The task is to find which of 9 crystals of space group P4/mmm that contain oxygen has a mean nearest-neighbour distance of 2.2073 Å, to within 0.0070 Å. We work through the candidates one by one. The calculations use PBEsol in GPAW 26.7.0.

Below is the known mean atomic mass for each candidate.

```
candidate  mean atomic mass (u)
TiGe3O6                    36.2
BaSrCo2O6                  43.9
SrZr2SnO6                  48.5
CaZr2SnO6                  43.7
NaZr2BiO6                  51.0
BaZr2SnO6                  53.4
Sr2LaBiO6                  61.9
Ba2GePbO6                  65.0
Ba2MnHgO4                  74.3
```

Among crystals of space group P4/mmm that contain oxygen, a higher mean atomic mass mostly goes with a larger mean nearest-neighbour distance. This is known from earlier results. It guided my choice. Our first candidate is TiGe3O6, with a calculated mean nearest-neighbour distance of 2.0292 Å. This is too low. So we pick a crystal with a higher mean atomic mass: Sr2LaBiO6, with 61.9 u. It gives 2.3347 Å. A linear estimate from the last two results gives a mean atomic mass of about 51.2 u. NaZr2BiO6 is the closest of the remaining candidates, with 51.0 u. It gives 2.2026 Å. That matches the target of 2.2073 Å within the tolerance. The search ends with this crystal.